## Thickness of a hydrogen-capped film with (311) faces as a handle on the electron affinity of Si (diamond)

I looked for the thickness of a hydrogen-capped film with (311) faces that brings the electron affinity of Si (diamond) to 3.37 eV, within 0.02 eV, using LAK in VASP. For the geometries, I used structures that had already been relaxed with HSE06, a different method. Only 6.6, 9.8, 13.1 and 16.4 Å are available as settings for the runs, so intermediate values can't be checked directly.

Starting at 16.4 Å, the result is 3.57 eV. That first value was too high, and because it came from the setting at the edge of the range, there's just one direction left to try. 9.8 Å came next and gave 3.38 eV. Good enough, as it's inside the tolerance, and the search ends there.